Calculations with r2SCAN in the unnamed plane-wave code are performed on one candidate at a time to find which of 10 films that contain platinum has a density of states near the Fermi level of 2.12 states/eV per atom, within 0.07 states/eV per atom.

The mean nearest-neighbour distance of each candidate, known from earlier calculations, is listed in the following table.

| candidate | crystal structure | film | mean nearest-neighbour distance (Å) |
|---|---|---|---|
| Pt3Rh(111) | Cu3Au type | 6.7 Å | 2.73 |
| Pt3O4(111) | Pm-3n | 6.4 Å | 1.94 |
| PtSi(110) | Pnma | 6.1 Å | 2.35 |
| Al6NiCuPt2(11-20) | P3m1 | 8.3 Å | 2.46 |
| Ni2PtRu3(100) | Pmma | 7.4 Å | 2.47 |
| BaPtSi3(100) | I4mm | 6.6 Å | 2.62 |
| PtAs(10-10) | NiAs type | 6.7 Å | 2.55 |
| Pd2Pt7(0001) | P-31m | 6.8 Å | 2.76 |
| ThPt2B2C(100) | I4/mmm | 3.8 Å | 1.88 |
| Pt4B(0001) | R-3m | 15.8 Å | 2.28 |

Earlier results for films that contain platinum show that those with a larger mean nearest-neighbour distance mostly have a higher density of states near the Fermi level. This trend was used to guide the choice of candidates.

Calculation of PtSi(110) as the first candidate yields 0.35 states/eV per atom.

The value is too low, and Pd2Pt7(0001), having a larger mean nearest-neighbour distance of 2.76 Å, is therefore examined. It gives 2.27 states/eV per atom.

A straight line through the last two results places the target at a mean nearest-neighbour distance of about 2.73 Å. Of the remaining candidates, Pt3Rh(111) comes nearest (2.73 Å) and gives 2.11 states/eV per atom.

The target of 2.12 states/eV per atom is reached within the tolerance, and the search was completed after three runs with this crystal.